The question is which strain along [100] under uniaxial stress gives TiAu4 (I4/m) a volume per atom of 17.382 Å³, with a tolerance of 0.004 Å³. Runs with MACE-MPA-0 in MACE 0.3.16 settle it. We can run the calculation only at -1.5, -0.75, 0, +0.75 and +1.5 %.

The first run, at 0 %, gives 17.419 Å³. So far the value is too high. Given that stretching a crystal usually gives it more volume, the search turns to -0.75 %, where the calculation yields 17.394 Å³. The previous step moves toward the target but stops short of it. A run further on, at -1.5 %, returns 17.373 Å³. The target 17.382 Å³ falls between the results for -1.5 % and -0.75 %, which neighbour each other among the settings. Since neither result lies within the tolerance, the search ends with -1.5 % as the closest setting, at 17.373 Å³. A straight line between the two results reaches the target near -1.18 %.

The following table lists every run described above, in the order in which it was made.

| strain (%) | volume per atom (Å³) |
|---|---|
| 0 | 17.419 |
| -0.75 | 17.394 |
| -1.5 | 17.373 |